Among 12 crystals with the cubic perovskite structure, one with an elastic constant C44 of 18.11 GPa is wanted, to within 4.00 GPa. The elastic constant C44 is obtained for each candidate in turn with PET-MAD-S 1.6, using UPET 0.3.1. Values of the mean nearest-neighbour distance for all candidates, obtained in earlier calculations, are collected in the table below.

| candidate | mean nearest-neighbour distance (Å) |
|---|---|
| CsHgCl3 | 2.88 |
| BaTiO3 | 2.16 |
| PbTiO3 | 2.13 |
| BaCuF3 | 2.28 |
| NaMoN3 | 2.13 |
| CsScBr3 | 2.94 |
| ZnTlF3 | 2.23 |
| KBaF3 | 2.52 |
| CsPbBr3 | 3.21 |
| NaMoSe3 | 2.70 |
| CaMoO3 | 2.13 |
| BaMoO3 | 2.19 |

In earlier results for crystals with the cubic perovskite structure, a lower elastic constant C44 was mostly found where the mean nearest-neighbour distance was larger. This relation, limited to crystals with the cubic perovskite structure, is used to select candidates. The first candidate is BaCuF3, with an elastic constant C44 of 9.26 GPa. This is too low, so the next candidate has a smaller mean nearest-neighbour distance: BaMoO3, with 2.19 Å. It gives 87.46 GPa. Joining the last two results by a straight line gives a mean nearest-neighbour distance of about 2.27 Å for the target. ZnTlF3, with 2.23 Å, is the closest of those remaining and gives 33.15 GPa. The search ends here without a result. By the rule applied and the data gathered, the mean nearest-neighbour distance of the wanted crystal ought to lie between 2.23 Å and 2.28 Å. No remaining candidate has a value in this window. The closest approach was 9.26 GPa, for BaCuF3.